For ZnSiN2 (R-3m), the density depends on the share of Zn replaced by Mg. We look for the setting that gives 4.79 g/cm³, within 0.09 g/cm³, using SevenNet-l3i5 in SevenNet. The available settings are limited to 0, 25, 50, 75 and 100 %. Other settings cannot be computed.

We start at 100 %. The result is 3.87 g/cm³. The opening run, at one extreme of the settings, fell short of the target. Because of this, only settings on one side are left. We try 75 % next and obtain 4.33 g/cm³.

Drawing a straight line through the last two results, we expect the target near 50 %. We run at 50 %, the closest setting available, and obtain 4.79 g/cm³. This is within the tolerance of the target, so the search ends after three runs.